Choice of pressure for a target lattice parameter a in TiMo (Cmmm)

For TiMo (Cmmm), the lattice parameter a is to be brought to 3.0676 Å, within 0.0040 Å, by choice of pressure. Each run is a calculation with LDA in SIESTA. The calculations are restricted to the settings 0, 4, 8, 12 and 16 GPa.

Starting at 0 GPa gives 3.1057 Å.

The current result is too high. It is known that pressure usually shortens the lattice parameters. The search therefore moves to 4 GPa, which yields 3.0873 Å.

A straight line through the last two runs reaches the target at about 8.3 GPa. The nearest available setting is 8 GPa, which gives 3.0680 Å.

The deviation from the target 3.0676 Å is within the tolerance. The search ends here.